# Biaxial strain in the (010) plane as a route to a target density in TiSi2 (Fddd)

The biaxial strain in the (010) plane is varied until the density of TiSi2 (Fddd) comes to 4.004 g/cm³, within 0.020 g/cm³. The runs use r2SCAN in the unnamed plane-wave code. The search is limited to the settings -3, -1.5, 0, +1.5 and +3 %, since runs are possible there and nowhere else.

Starting at -1.5 %, the calculation gives 4.241 g/cm³. The current result is too high, and stretching a crystal usually lowers its density. The search therefore continues with 0 %, which gives 4.123 g/cm³.

A straight line through the last two points crosses the target at about +1.5 %. Of the available settings, +1.5 % is nearest. It gives 4.009 g/cm³. This is within the tolerance, and the search ends after three runs.